Wanted is the biaxial strain in the (0001) plane at which the minimum direct gap of W2TeSe3 (P3m1) comes to 1.191 eV, give or take 0.020 eV. The answer comes from calculations with PBE+D3(BJ) in VASP. Results can be obtained at -1, 0, +1 and +2 % only.

The first run, at -1 %, gives 1.336 eV.

The first run used a setting at one end of the range. Its value was too high. Only settings on one side remain. The next run uses +1 %. It gives 1.064 eV.

The linear estimate from the last two runs is about +0.1 %. The next run uses the nearest available setting, 0 %, and gives 1.195 eV.

The result is close enough to the target. No further runs are needed.